# Volume per atom required for a given band gap of BeTe (zinc blende)

The question is which volume per atom gives BeTe (zinc blende) a band gap of 2.13 eV, allowing 0.02 eV. It is settled by revPBE calculations in VASP. Calculations are available only at the following settings: 9.088, 21.254, 22.28, 23.249 and 23.672 Å³.

A first calculation at 23.672 Å³ returns 2.18 eV. Too high a value at the very first setting, which lies at one end of the range, leaves settings on one side only. Of these, 22.28 Å³ is tried next and gives 2.03 eV. The last two runs, joined by a straight line, point to roughly 23.21 Å³. 23.249 Å³ is the closest setting available and yields 2.14 eV. Here the result is close enough to 2.13 eV to fall within the tolerance, which ends the search.